# Matching a wanted maximum zone-centre phonon frequency without LO shift within crystals of four elements

The maximum zone-centre phonon frequency without LO shift of 10 crystals of four elements is to be calculated with PET-OMat-S in UPET, one candidate at a time, until one meets 265.82 cm⁻¹ within 10.00 cm⁻¹.

The following table collects the mean atomic mass, which is known in advance for all candidates.

```json
[
  {"candidate": "Li2GaInI6 (Fm-3m)", "mean atomic mass (u)": 96},
  {"candidate": "HfTaSiGe (Pmn2_1)", "mean atomic mass (u)": 115},
  {"candidate": "Al5Co2NiIr2 (P2/m)", "mean atomic mass (u)": 70},
  {"candidate": "GaInBiSb (R3m)", "mean atomic mass (u)": 129},
  {"candidate": "Ni3CuAu2Sn6 (P-3m1)", "mean atomic mass (u)": 112},
  {"candidate": "SrTiNi2As2 (R3m)", "mean atomic mass (u)": 67},
  {"candidate": "In4NiAuSn4 (C2)", "mean atomic mass (u)": 119},
  {"candidate": "ZnCdSeS (R3m)", "mean atomic mass (u)": 72},
  {"candidate": "Hf2CoNi2Si4 (Imm2)", "mean atomic mass (u)": 72},
  {"candidate": "Al2GaInN4 (P-42m)", "mean atomic mass (u)": 37}
]
```

Since earlier results for crystals of four elements show a higher mean atomic mass mostly accompanying a lower maximum zone-centre phonon frequency without LO shift, the search among them relied on this tendency.

For the first candidate, Ni3CuAu2Sn6, the calculation gives 241.69 cm⁻¹. To raise the result, we choose a crystal with a lower mean atomic mass, ZnCdSeS at 72 u, which gives 260.64 cm⁻¹. Its value matches the target of 265.82 cm⁻¹ within the tolerance, so this crystal is the one the search was looking for.